For SiGeO4 (P6_3), we searched for the pressure that brings the band gap to 4.58 eV, allowing a deviation of 0.02 eV, using PBE as implemented in Quantum ESPRESSO. Runs are available at 0, 3, 6, 9 and 12 GPa and at no other settings.

The first run, at 0 GPa, gives 4.20 eV. Because the first run was already at a limit of the range and came out too low, the remaining choices all fall on one side. 3 GPa was next in line and produced 4.35 eV. A straight line through the last two runs reaches the target at about 7.6 GPa. The nearest available setting is 9 GPa, which gives 4.52 eV. The linear estimate based on the last two runs is about 11.1 GPa. Running at 12 GPa, the nearest setting on offer, gives 4.59 eV. This is close enough to 4.58 eV to satisfy the tolerance, and the search stops at this point.

For reference, every run discussed so far is collected below in the order it was made.

```json
[
  {"pressure (GPa)": 0, "band gap (eV)": 4.20},
  {"pressure (GPa)": 3, "band gap (eV)": 4.35},
  {"pressure (GPa)": 9, "band gap (eV)": 4.52},
  {"pressure (GPa)": 12, "band gap (eV)": 4.59}
]
```